### Finding the strain along [010] under uniaxial stress that gives Mg2Cu (Fddd) a chosen mean nearest-neighbour distance

We want the strain along [010] under uniaxial stress at which Mg2Cu (Fddd) has a mean nearest-neighbour distance of 2.6712 Å, give or take 0.0020 Å, and find it with PBEsol in VASP. We can run calculations at -2, -1, 0, +1 and +2 % and at no other settings.

Starting at 0 %, the result is 2.6554 Å. As stretching a crystal usually moves its atoms apart, and the result so far is too low, +1 % is tried next. It yields 2.6650 Å.

From a straight line through the last two runs, the target should lie near +1.6 %. A run at +2 %, the nearest setting on offer, gives 2.6716 Å. That meets the target: at +2 %, the value is 2.6716 Å, close enough to 2.6712 Å, after three runs in all.